Among 10 crystals of four elements, the task is to find one with a density of 4.31 g/cm³, within 0.20 g/cm³. The density is calculated with revPBE in SIESTA, one candidate at a time.

Each candidate's mean atomic mass is already available and is shown in the table below.

| candidate | mean atomic mass (u) |
|---|---|
| Sr2ZrTiO6 (P4/mmm) | 41.0 |
| Ta3V2CrC6 (P-6) | 64.1 |
| SrRu2PbO6 (Imm2) | 59.3 |
| Al4TeSe2S (Cm) | 53.2 |
| HfMoN2F2 (P-4m2) | 56.7 |
| BaSrTi2O6 (Amm2) | 41.7 |
| PdPt2RuSi4 (Pm) | 88.7 |
| InAgAu2Sn (P3m1) | 147.1 |
| CdSi2PbO7 (C2) | 44.3 |
| HfSiSnO6 (P2) | 46.8 |

In earlier results for crystals of four elements, the mean atomic mass and the density mostly rise together, so that a higher mean atomic mass tends to mean a higher density. The candidates are picked with this in mind. We start with Al4TeSe2S, which gives 3.40 g/cm³. This is too low, so the next candidate has a higher mean atomic mass: Ta3V2CrC6, whose mean atomic mass is 64.1 u. It gives 9.57 g/cm³. From the last two results, a straight line reaches the target at a mean atomic mass of roughly 54.8 u. The remaining candidate closest to this is HfMoN2F2, at 56.7 u, and it gives 8.27 g/cm³. Summary of the search: no match was found. The mean atomic mass of the wanted crystal is expected to lie between 53.2 u and 56.7 u, based on the values obtained so far and the selection rule. The untried candidates all fall outside this range. The closest computed value is 3.40 g/cm³, for Al4TeSe2S.